Searching among crystals that contain nitrogen for a crystal with a prescribed band gap

In this protocol the band gap of 13 crystals that contain nitrogen is calculated one crystal after the other with LDA in the unnamed plane-wave code until one of them reaches 3.41 eV within 0.20 eV.

The table below gives, for each candidate, the volume per atom obtained in earlier calculations.

```
candidate,volume per atom (Å³)
BN (zinc blende),5.7
Ga2AsN (Cm),15.8
AlN (zinc blende),10.2
Zr2N (rutile),15.4
Si3N4 (Fd-3m),8.1
GaN (P6_3/mmc),10.9
Al3InN4 (Cm),11.3
ScGa7N8 (Fmm2),11.0
TaN (rock salt),10.3
AlN (rock salt),8.1
TaN (NiAs type),10.4
TaN (WC type),10.4
ZrN (rock salt),11.6
```

Since earlier results for crystals that contain nitrogen show a smaller band gap mostly accompanying a larger volume per atom, this relation serves as a guide in the search.

1. The first candidate is TaN (WC type), for which the band gap comes out as 0.00 eV.
2. This is too low, so the next candidate should have a smaller volume per atom. We choose BN, whose volume per atom is 5.7 Å³, and obtain 4.39 eV.
3. Since the result lies above the target, we turn to a crystal with a larger volume per atom, namely Si3N4 at 8.1 Å³. It gives 3.36 eV.

Since the value falls inside the tolerance, the search ends here with this crystal as the one sought.